### Which of the crystals that contain germanium has the wanted band gap

MS2 calculations in VASP are run one candidate at a time to find which of 10 crystals that contain germanium has a band gap of 1.9 eV, within 0.1 eV. Before these calculations, all structures were relaxed with PBE.

The mean atomic mass of each candidate is already known and is listed below.

\begin{tabular}{lr}
\hline
candidate & mean atomic mass (u) \\
\hline
Ge2SnSe3 (Cm) & 83.5 \\
Zr3Si2GeN8 (Pm) & 36.8 \\
Si8Ge3Sn (P3m1) & 46.8 \\
Ge2CSO (Cc) & 41.1 \\
Ge2TeS (Cm) & 76.2 \\
CoPdSiGe (Pmm2) & 66.5 \\
Ni4Si3Ge (Pm) & 49.0 \\
SiGeO4 (P2\_12\_12) & 27.5 \\
TaSiGe (Fdd2) & 93.9 \\
Pt2SiGe (Pmc2\_1) & 122.7 \\
\hline
\end{tabular}

In earlier results for crystals that contain germanium, crystals with a higher mean atomic mass mostly show a smaller band gap, and the candidates are chosen accordingly.

First, Ge2SnSe3 is calculated, giving 0.2 eV. Ge2CSO follows, as its mean atomic mass of 41.1 u is lower and the last result was too low. The result is 1.8 eV. This matches the target of 1.9 eV within the tolerance, and after two runs the crystal sought has been found.